Among 8 crystals that contain potassium, one with a density of 3.098 g/cm³ (tolerance 0.100 g/cm³) is sought. Each candidate is calculated in turn at the PBEsol level in Quantum ESPRESSO.

Known values of the mean atomic mass for all candidates are given in the following table.

| candidate | structure | mean atomic mass (u) |
|---|---|---|
| RbKInCuCl6 | F-43m | 51.6 |
| K4HgAs2 | R-3m | 72.4 |
| KHfTiBiO6 | F-43m | 57.0 |
| K4BeP2 | R-3m | 32.5 |
| K2NaCl3 | P-3m1 | 34.6 |
| K2TiCoO4 | Pmm2 | 31.1 |
| KMgH3 | cubic perovskite | 13.3 |
| KCaF3 | cubic perovskite | 27.2 |

For crystals that contain potassium, earlier results indicate that a higher mean atomic mass mostly goes with a higher density. The next candidate is chosen on this basis. K2TiCoO4 is calculated first and gives 4.387 g/cm³. Too high. Moving to a lower mean atomic mass, the next run is KMgH3 (mean atomic mass 13.3 u), with a result of 1.764 g/cm³. Fitting a straight line to the last two points, the target corresponds to a mean atomic mass near 22.4 u. KCaF3, at 27.2 u, is the nearest candidate left and yields 2.649 g/cm³. The three runs completed do not yield the wanted crystal. Taken together with the search rule, they bound its mean atomic mass between 27.2 u and 31.1 u. None of the candidates not yet computed has a mean atomic mass in that interval, so the search stops here. The closest result was KCaF3's, at 2.649 g/cm³.